## Determination of the biaxial strain in its plane required for a target minimum optical phonon frequency in C (single layer)

For C (single layer), the biaxial strain in its plane required to bring the minimum optical phonon frequency to 804.0 cm⁻¹, within 2.0 cm⁻¹, was established by a series of SCC-DFTB+LJ calculations with DFTB+. Only the settings -1.2, 0, +1.2 and +2.4 % could be sampled in the calculations.

At +1.2 %, a value of 796.7 cm⁻¹ was obtained.

As the result fell short of the target and one run does not indicate the direction, a second calculation was performed at +2.4 %, yielding 803.9 cm⁻¹.

With this value, the target is reproduced within the tolerance, and the search was terminated.